Which strain along [001] under uniaxial stress brings the volume per atom of SnSiO4 (P2_1) to 18.53 Å³, give or take 0.01 Å³? The answer comes from PBE calculations in CP2K 2026.2. The data set covers -1.5, -0.75, 0, +0.75 and +1.5 % and no intermediate settings.

A first calculation at 0 % yields 18.48 Å³. So far the result is too low, and stretching a crystal usually gives it more volume. This points to +1.5 % as the next setting. It gives 18.57 Å³. Following a straight line through the last two points, the target should be reached near +0.83 %. At +0.75 %, the closest available setting, the result is 18.53 Å³. Since this lies within the tolerance of the target, no further runs are needed.

Each run mentioned so far is given below, in order of execution.

| strain (%) | volume per atom (Å³) |
|---|---|
| 0 | 18.48 |
| 1.5 | 18.57 |
| 0.75 | 18.53 |